## The biaxial strain in the (100) plane at which TiWMo2Te8 (Cm) attains a prescribed density

The aim is to find the biaxial strain in the (100) plane at which the density of TiWMo2Te8 (Cm) reaches 7.797 g/cm³ within 0.008 g/cm³. Each run uses rev-vdW-DF2 in VASP. Only the settings 0, +0.5, +1 and +1.5 % are available for calculation.

At 0 %, the first run yields 7.823 g/cm³. The last result was too high. The relevant physical fact is that stretching a crystal usually lowers its density. Accordingly, +0.5 % was chosen next. This run gave 7.782 g/cm³. The results for 0 % and +0.5 % lie on either side of the target of 7.797 g/cm³. These two settings are neighbours in the available set. Both results miss the tolerance. The nearer one belongs to +0.5 % and equals 7.782 g/cm³. The target would be reached at about +0.32 % on a straight line between them.